To find which of 11 crystals with the zinc-blende structure has a transverse speed of sound within 0.06 km/s of 2.11 km/s, I calculated the candidates in turn with CHGNet 0.3.0, using the chgnet package.

I already had the mean atomic mass for all of them:

```
candidate  mean atomic mass (u)
SiSn                       73.4
CdS                        72.2
InP                        72.9
GaSb                       95.7
AlAs                       51.0
HgSe                      139.8
TlAs                      139.7
MgTe                       76.0
BAs                        42.9
CdTe                      120.0
ZnS                        48.7
```

For crystals with the zinc-blende structure, previous results suggest that a higher mean atomic mass tends to mean a lower transverse speed of sound, and I picked candidates accordingly. First up was HgSe, at 0.53 km/s. Too low. Next I took BAs, whose mean atomic mass is lower (42.9 u), and got 2.07 km/s. That makes this the crystal I was after, matching 2.11 km/s closely enough.